Using GPAW and PBE+D3(BJ), the formation energy of 12 crystals that contain rhenium is calculated one candidate at a time until a value of -0.6181 eV/atom within 0.0300 eV/atom is found. Each candidate is listed below with its known mean atomic mass.

| candidate | structure | mean atomic mass (u) |
|---|---|---|
| ReMo3Se3S5 | Cm | 73 |
| ReSnTe2S2 | P-6m2 | 104 |
| ReWS4 | P-6m2 | 83 |
| NbReSe2S2 | P-6m2 | 84 |
| ReTeS | P3m1 | 115 |
| Re2W2TeSe3S4 | Pm | 103 |
| VRe3Se3S5 | P3m1 | 84 |
| ReMo3S8 | Cm | 61 |
| Ta2ReMoSe8 | P3m1 | 106 |
| ReWTe2S2 | P3m1 | 115 |
| ReSeS | P-3m1 | 99 |
| NbVReWS8 | Pmm2 | 64 |

For crystals that contain rhenium, earlier results indicate that the formation energy is mostly higher where the mean atomic mass is higher. Candidates are chosen accordingly.

1. For NbVReWS8, the first candidate, a formation energy of -0.9069 eV/atom is obtained.
2. With the result too low, ReWS4 is calculated next, as its mean atomic mass of 83 u is higher. The value obtained is -0.6726 eV/atom.
3. A higher mean atomic mass is sought because the last value is too low. The candidate NbReSe2S2 (84 u) is taken and gives -0.6211 eV/atom.

This crystal is therefore the one sought, and the search ends after three runs.